Target: a maximum zone-centre phonon frequency without LO shift of 494 cm⁻¹, with a tolerance of 20 cm⁻¹. Candidates: 15 crystals that contain arsenic. Each is calculated in turn with PET-OMat-S+D3(BJ) in UPET 0.3.1.

From earlier calculations, the bulk modulus of each candidate is already known:

| candidate | structure | bulk modulus (GPa) |
|---|---|---|
| Al3B2SbAs4 | Cm | 79.5 |
| Ga4In3As7 | R3m | 59.5 |
| In6As5N | P31m | 59.8 |
| AlInAsN3 | P2_1 | 126.9 |
| AlGaIn2Sb3As | Amm2 | 49.6 |
| NaLaMg4As4 | P2/m | 52.3 |
| Ga12BiSb2As3P6 | P1 | 65.0 |
| Ga2CdGeAs4 | I-42m | 60.8 |
| Al4AsP3 | Amm2 | 84.0 |
| SbAsTe2S | R3m | 40.1 |
| InAs | zinc blende | 54.0 |
| InBAsN | Amm2 | 67.6 |
| In5As3N2 | C2 | 73.7 |
| Al4As3P | R3m | 76.2 |
| In4BSb3As2 | Cm | 53.7 |

The choice is guided by earlier results for crystals that contain arsenic, where a higher bulk modulus mostly went along with a higher maximum zone-centre phonon frequency without LO shift.

The first candidate is NaLaMg4As4, with a maximum zone-centre phonon frequency without LO shift of 307 cm⁻¹. That's too low, so next is a crystal with a higher bulk modulus: Ga12BiSb2As3P6, at 65.0 GPa. It gives 352 cm⁻¹. The result is below the target, which points to a crystal with a higher bulk modulus. For In5As3N2, with a bulk modulus of 73.7 GPa, the value obtained is 486 cm⁻¹. This crystal meets the target, and the search ends after three runs.